Setting the density of HfSiCO6 (P1) by means of biaxial strain in the (100) plane

This section looks for the biaxial strain in the (100) plane that gives HfSiCO6 (P1) a density of 4.724 g/cm³, within 0.009 g/cm³. All runs use PBEsol in VASP 6.6.1. Calculations are available only at 0, +1, +2 and +3 %.

The search starts at 0 %. The result is 4.901 g/cm³. A result that is too high calls for a change of setting. The change is chosen because stretching a crystal usually lowers its density. +2 % is taken next. It yields 4.777 g/cm³. The straight line through the last two points gives +2.9 %. The nearest possible setting is +3 %. There the value is 4.718 g/cm³. The tolerance is met. The search took three runs in total.